For WMoS4 (single layer), the lattice parameter a should come to 3.3200 Å, within 0.0070 Å. Calculations with PBE in GPAW determine the share of S replaced by Se needed. Calculations are available only at the following settings: 0, 25, 50, 75 and 100 %.

The first run, at 75 %, gives 3.2838 Å. The value is below the target, but the direction is not yet known, so we try 100 %. This gives 3.3196 Å. This lies within the tolerance of the target, so the search ends after two runs.